The target is an effective electron mass of 0.97 mₑ, with a tolerance of 0.03 mₑ, and the candidates are 11 crystals that contain antimony. Their effective electron mass is calculated individually with PBEsol in GPAW 26.7.0. Before these calculations, the structures were relaxed with PBE.

For each candidate, the table below gives the band gap obtained in previous calculations.

```
candidate	structure	band gap (eV)
AlGa2SbAs2	Cm	0.323
NaLiNbSbS6	R3	0.530
Na3BiSbCl9	P3m1	2.433
Ba2NaLiSb2	P-62m	0.699
B4SbP3	P-43m	0.804
Al4SbAs2P	Amm2	0.620
K3BiSbCl9	P3m1	2.575
GaBSbAs	R3m	0.631
Rb3BiSbCl9	P3m1	2.656
BiSb3Te4Se2	Pm	0.395
ScBiSb2Te4Se2	Pm	0.705
```

Among crystals that contain antimony, a larger band gap has mostly gone with a larger effective electron mass in earlier results, and the choice is made accordingly.

Starting with Al4SbAs2P, one obtains 0.14 mₑ.

Too low a result calls for a larger band gap. The candidate Rb3BiSbCl9, at 2.656 eV, gives 0.97 mₑ.

With this result the search among the crystals is complete, after two runs.